**Locating the shear strain between [001] and [110] at which SrTiO3 (cubic perovskite) attains a given band gap**

At which shear strain between [001] and [110] does the band gap of SrTiO3 (cubic perovskite) come to 5.376 eV, to within 0.010 eV? This question is addressed through SOGGA11-X calculations carried out in VASP. Before the present calculations, HSE06 had been used to relax the crystal structures. It should be noted that results can be obtained only at 0, +1.5, +3 and +4.5 %.

The initial run was made at +3 % and produced 5.404 eV. As the value is too high and the direction of the dependence is not yet known, a second run followed at +4.5 %, with the result 5.352 eV. Between the neighbouring settings +3 % and +4.5 % the result passes the target of 5.376 eV, yet neither setting lies within the tolerance. The nearest result is that of +4.5 %, namely 5.352 eV. Interpolating linearly, the target would be reached at roughly +3.8 %.